Biaxial strain in the (10-10) plane as a means of fixing the band gap of CsVBr3 (P6_3/mmc)

This experiment determines, with HSE06+D3(BJ) in the unnamed plane-wave code, the biaxial strain in the (10-10) plane at which CsVBr3 (P6_3/mmc) has a band gap within 0.02 eV of 3.35 eV. No relaxation was performed at this stage. The structures had already been relaxed with PBEsol. Calculations can be carried out at the following settings only: 0, +1.5, +3 and +4.5 %.

The first run is made at +4.5 % and gives 3.48 eV. The first run used an end setting of the range and its result was too high, so only settings on one side remain. The next is +3 %, which gives 3.34 eV. This meets the target of 3.35 eV within the tolerance, and the search stops here. An interpolation between runs places the exact value of 3.35 eV at about +3.11 %.